Calculations with PBEsol in the unnamed plane-wave code are used to find the strain along [001] under uniaxial stress that brings the uniaxial stress of InAs (zinc blende) to -0.4 GPa, within 0.1 GPa. Calculations can be done at -2, -1, +1 and +2 % and at no other setting.

Starting at +2 %, the result is 1.0 GPa.

It is known that more stretching needs more tensile stress. With the current value too high, the search continues at -1 %, which yields -0.4 GPa.

With this value the target of -0.4 GPa is met, and no further run is needed.